The task was to identify, among 12 crystals of space group P321, a crystal with a formation energy of -3.16 eV/atom ± 0.07 eV/atom. I calculated candidates one by one using PBE+U in VASP 6.6.1. The table below lists the mean atomic mass of each candidate, which was already known.

| candidate | mean atomic mass (u) |
|---|---|
| La3HfNi5O14 | 48.4 |
| La3TiMn5O14 | 41.9 |
| Ba3NiGe5O14 | 46.0 |
| Fe2SeO6 | 31.9 |
| LiFeNiF6 | 26.2 |
| LiCoPbF6 | 43.0 |
| Na6Ti2CrF18 | 23.2 |
| La3ZrMn5O14 | 43.8 |
| LiVMnF6 | 25.2 |
| La3HfMn5O14 | 47.6 |
| LiAlNiF6 | 23.0 |
| Co2NiBi6O18 | 63.6 |

Among crystals of space group P321, earlier results indicate that a higher mean atomic mass usually comes with a higher formation energy. This tells me which candidate to try.

1. I began with La3HfNi5O14, whose formation energy I calculated as -2.23 eV/atom.
2. To bring the value down, I picked Fe2SeO6, with a lower mean atomic mass (31.9 u), and got -1.41 eV/atom.
3. For Fe2SeO6 the value moved the wrong way, so the mean atomic mass is only a rough guide. The search continued. Since the value exceeds the target, I took LiAlNiF6, whose mean atomic mass is lower at 23.0 u. The result was -3.23 eV/atom.

The calculation for LiAlNiF6 gave -3.23 eV/atom, which meets the target of -3.16 eV/atom. The search took three runs.